To locate the strain along [0001] under uniaxial stress at which Na4HgP2 (R-3m) attains a mean nearest-neighbour distance of 2.676 Å within 0.002 Å, we performed PBEsol calculations in VASP 6.6.1 at several settings. Only the settings -1.5, -0.75, 0, +0.75 and +1.5 % are admissible in the runs, which means that the search proceeds over these values alone.

We begin at 0 %, where the calculation yields 2.684 Å.

As the current result is too high and stretching a crystal usually moves its atoms apart, the search continues on the side this indicates, with −0.75 %. That run gives 2.675 Å. Since this falls inside the tolerance, the search ends, after two runs in total.